BN (single layer): finding the right share of B replaced by Al for a target lattice parameter a

So for BN (single layer), we're looking for the share of B replaced by Al where the lattice parameter a comes out at 2.99 Å, within 0.02 Å. The runs are PET-OMat-S, done in UPET 0.3.1. We can't pick any setting we like. We can run at 0, 25, 50 and 75 %, and only there.

The first run is at 0 %, and it gives 2.51 Å. Too low at the extreme setting. So we can drop that end and look only the other way. 25 % is next. The result is 2.68 Å. Put a straight line through those two points. The target sits at roughly 71 %. We run 75 %, the nearest setting, and get 2.98 Å. So the answer is 75 %, with 2.98 Å. We needed three runs to get there.